Finding the pressure that gives Si3Sn (P3m1) a desired mean nearest-neighbour distance

The question addressed here is at which pressure the mean nearest-neighbour distance of Si3Sn (P3m1) reaches 2.3954 Å, within 0.0010 Å, and it is answered by r2SCAN calculations in VASP. Calculations are available only at 0, 1, 2 and 3 GPa, so the answer can be given only in terms of these settings.

The search begins at 0 GPa, where the calculation yields 2.4230 Å.

It is established that pressure usually brings the atoms closer together. As the value found up to this point is too high, the search continued at 1 GPa, where the calculation gave 2.4132 Å.

Drawing a straight line through the two most recent runs places the target at roughly 2.8 GPa, so the next run is made at the nearest available setting, 3 GPa, and gives 2.3954 Å.

The result is thus within the tolerance, which concludes the search after three runs.